At what pressure does CuSe (P6_3/mmc) reach a lattice parameter c of 16.68 Å, within 0.03 Å? I worked it out with PET-OMAD-S calculations in UPET. My runs are limited to 0, 3, 6 and 9 GPa, with nothing in between.

At 0 GPa the first calculation gives 17.17 Å. The current value is too high. I went to 3 GPa because pressure usually shortens the lattice parameters, and that run returned 16.91 Å. The straight line through the last two results hits the target around 5.7 GPa. The closest setting is 6 GPa, and that gives 16.68 Å. This is close enough to 16.68 Å, so no further runs were needed.